The task is to pick from 13 crystals of four elements the one whose mean nearest-neighbour distance comes within 0.02 Å of 2.09 Å. Calculations with TPSS in VASP are run for one candidate at a time. The table below gives the mean atomic mass of each candidate, which is known in advance.

| candidate | mean atomic mass (u) |
|---|---|
| AlGaSbP (Pmm2) | 62.4 |
| AlGa3As2N2 (P3m1) | 51.8 |
| ScTaGe2O6 (Amm2) | 46.7 |
| Mg2GeSn2O8 (C2/m) | 37.4 |
| Al2In2BiAs3 (Pm) | 89.7 |
| Al4GaInN6 (Pm) | 31.4 |
| Ca2ZrPbO6 (P4/mmm) | 47.5 |
| TiTaCN (P4/mmm) | 63.7 |
| ScNbPb2O6 (Amm2) | 64.8 |
| Ta2W3C2N3 (Pm) | 97.9 |
| FeCoNi4Pt2 (Pmmm) | 92.5 |
| ZrNbPb2O6 (P4/mmm) | 69.5 |
| YScGaN3 (P3m1) | 40.9 |

Earlier results give a useful hint here. For crystals of four elements, a higher mean atomic mass mostly goes together with a larger mean nearest-neighbour distance, so we can use the mean atomic mass of each candidate to guide the choice. For Ta2W3C2N3, our first candidate, the result is 2.20 Å. This is too high, so we turn to a crystal with a lower mean atomic mass: Al2In2BiAs3, whose mean atomic mass is 89.7 u. It gives 2.55 Å. With Al2In2BiAs3 the value moved the wrong way, which shows that the mean atomic mass is not the only thing that matters. We carry on. We are above the target and therefore move to a lower mean atomic mass. For ScTaGe2O6, at 46.7 u, we find 1.93 Å. Joining the last two results by a straight line, we expect the target near a mean atomic mass of 57.8 u. The closest remaining candidate is AlGaSbP, at 62.4 u, which yields 2.48 Å. A linear estimate from the last two points places the target at a mean atomic mass of roughly 51.3 u. We therefore take AlGa3As2N2 (51.8 u), the nearest of those left, and obtain 2.10 Å. We have therefore found the crystal we were looking for, after five runs in total.